The task is to determine at which thickness of a film with (001) faces the mean nearest-neighbour distance of NaCl (rock salt) comes to 2.776 Å within 0.001 Å. Each run is a PBEsol calculation in GPAW. In this exercise the calculations can be carried out only at the settings 5.6, 8.4, 11.2 and 14 Å, so the answer must be chosen from among these values.

We begin at 5.6 Å and obtain 2.767 Å. The first run sat at the very edge of the available settings, and its value came out too low. That leaves only one direction in which to move, so the next run uses 8.4 Å. The result is 2.772 Å.

The last step went the right way but not far enough, so we continue further to 11.2 Å. This gives 2.776 Å. The result lies within the tolerance, and the search for 2.776 Å is complete after three runs.